This section describes a search for the biaxial strain in the (0001) plane that brings the mean nearest-neighbour distance of RuBiO3 (R3c) to 2.119 Å, with a tolerance of 0.002 Å. All runs use PBEsol in VASP. Only the settings 0, +1, +2 and +3 % are available for runs.

Starting at 0 %, the first result is 2.098 Å. The next setting is +2 %, since the value so far is too low and stretching a crystal usually moves its atoms apart. The run with +2 % returns 2.120 Å. The search therefore ends, the target of 2.119 Å having been reached within the tolerance after two runs.